The task was to find, among 11 crystals of four elements, one whose maximum zone-centre phonon frequency without LO shift was 369.93 cm⁻¹ within 10.00 cm⁻¹. Candidates were calculated one at a time with PBE in CP2K.

Values of volume per atom for all candidates were already available from earlier calculations:

| candidate | volume per atom (Å³) |
|---|---|
| GaTlAsP (R3m) | 26.39 |
| ZnSn2SeS2 (P3m1) | 31.60 |
| CaLiGaAs2 (P3m1) | 22.00 |
| YNbSN2 (P-6m2) | 15.13 |
| Zr2HfCN2 (P3m1) | 12.36 |
| Sc2PdPtBi2 (R3m) | 23.37 |
| Al2Ga2Sb3P (P-4m2) | 27.84 |
| GaIn3Sb2P2 (Cmm2) | 29.96 |
| HfTiCo4Ge4 (Cmmm) | 14.39 |
| NbWMo2Ge8 (Pmmm) | 15.86 |
| ZnCdSn2O6 (R3) | 12.91 |

The choice was guided by earlier results for crystals of four elements: a larger volume per atom mostly went with a lower maximum zone-centre phonon frequency without LO shift.

First, Zr2HfCN2 was calculated and gave 591.62 cm⁻¹. Too high: the next choice was CaLiGaAs2, whose volume per atom was larger at 22.00 Å³. The result was 370.49 cm⁻¹. This crystal was the one sought, which ended the search.